Let us find, among 12 niobium-doped crystals that contain sulfur, one whose change in volume per atom is -0.902 % within 0.100 %. We calculate the candidates one by one with PBE+D3(BJ) in VASP 6.6.1. Earlier calculations give the distance to the site's neighbours for each candidate, as listed here.

| candidate | crystal structure | defect | mean distance to neighbours (Å) |
|---|---|---|---|
| Sn2SeS3 | Cm | Nb-doped, cell of 24 atoms | 2.503 |
| TiSnSe2S2 | P2/m | Nb-doped, cell of 24 atoms | 2.504 |
| TiSnS4 | P2/m | Nb-doped, cell of 24 atoms | 2.470 |
| ReW2MoS8 | Pmm2 | Nb-doped, cell of 24 atoms | 2.438 |
| TaWS4 | P-3m1 | Nb-doped, cell of 36 atoms | 2.451 |
| Sn3Se2S4 | P-3m1 | Nb-doped, cell of 36 atoms | 2.495 |
| HfTiSe2S2 | P-3m1 | Nb-doped, cell of 24 atoms | 2.599 |
| W2Mo2TeS7 | P3m1 | Nb-doped, cell of 36 atoms | 2.449 |
| Mo2Se3S | P-3m1 | Nb-doped, cell of 36 atoms | 2.506 |
| Sn3Se4S2 | P3m1 | Nb-doped, cell of 36 atoms | 2.563 |
| TaMoSeS3 | P3m1 | Nb-doped, cell of 24 atoms | 2.458 |
| MoSnS4 | P-6m2 | Nb-doped, cell of 24 atoms | 2.488 |

Earlier results for niobium-doped crystals that contain sulfur show that those with a larger distance to the site's neighbours mostly have a smaller change in volume per atom. We use this to guide the choice.

Starting with Nb-doped TiSnSe2S2, we get -2.089 %.

Being below the target, the result points to a smaller distance to the site's neighbours. For Nb-doped TaMoSeS3 (distance to the site's neighbours 2.458 Å), the calculation gave 0.899 %.

Using a linear estimate through the last two points, we aim for a distance to the site's neighbours of about 2.486 Å. That leads us to Nb-doped MoSnS4, with 2.488 Å, and the result is 0.495 %.

Since the result exceeds the target, the next candidate has a larger distance to the site's neighbours. This is Nb-doped Sn2SeS3 (2.503 Å), which gives -0.866 %.

This crystal meets the target, and we have found it after four runs.